### Finding a crystal with a chosen change in volume per atom among point defects in crystals that contain platinum

The search looks among 11 point defects in crystals that contain platinum for one with a change in volume per atom of -2.0 %, to within 0.2 %. Candidates are calculated one after the other with rev-vdW-DF2 in VASP 6.6.1.

The candidates and their distance to the site's neighbours, as found in earlier calculations, are as follows.

| candidate | crystal structure | defect | mean distance to neighbours (Å) |
|---|---|---|---|
| Pt3Se4S2 | P3m1 | Sb-doped, cell of 36 atoms | 2.659 |
| HfPtTe2S2 | Pm | Cl-doped, cell of 24 atoms | 2.818 |
| TiPtS4 | P-3m1 | In-doped, cell of 24 atoms | 2.595 |
| PdPtTe2 | R3m | 7.14% As | 2.463 |
| Pt3Se5S | P3m1 | 5% Sb | 2.648 |
| Pt2Se3S | P3m1 | Fe-doped, cell of 24 atoms | 2.369 |
| ZrPt2Se6 | P-3m1 | I-doped, cell of 36 atoms | 2.743 |
| HfPtTeSe3 | Pm | 16.7% I | 2.850 |
| NiPtTe2 | R3m | 14.3% Fe, +1% biaxial strain in the (0001) plane | 2.576 |
| Pt2TeSe3 | P3m1 | 12.5% Fe | 2.494 |
| Hf2PtSe4S2 | P3m1 | Bi-doped, cell of 36 atoms | 2.765 |

The choice is guided by a trend seen in earlier results for point defects in crystals that contain platinum: those with a larger distance to the site's neighbours mostly show a larger change in volume per atom.

The calculation for Pt2TeSe3 with 12.5% Fe, the first candidate, gives -0.7 %. The result is above the target. The next candidate, Fe-doped Pt2Se3S, has a smaller distance to the site's neighbours of 2.369 Å and gives -1.9 %. That matches the target of -2.0 %, and the search stops with this crystal.